# Dependence of the effective electron mass of CsInCl4 (P4_2/nmc) on pressure

Aim: to find the pressure at which the effective electron mass of CsInCl4 (P4_2/nmc) reaches 0.43 mₑ, within 0.01 mₑ. Method: PBEsol calculations in VASP. The protocol allows calculations at 0, 2, 4 and 8 GPa and at no intermediate or further settings.

Run 1, at 0 GPa, gives 0.60 mₑ. The first run used an end setting of the range and its result was too high, so only settings on one side remain. The next is 2 GPa, which gives 0.51 mₑ. Estimate (straight line through the last two runs): about 3.8 GPa. Next run at 4 GPa, nearest available. Result: 0.47 mₑ. Right direction, insufficient step. Next run at 8 GPa: 0.43 mₑ. With this result inside the tolerance, the search is concluded.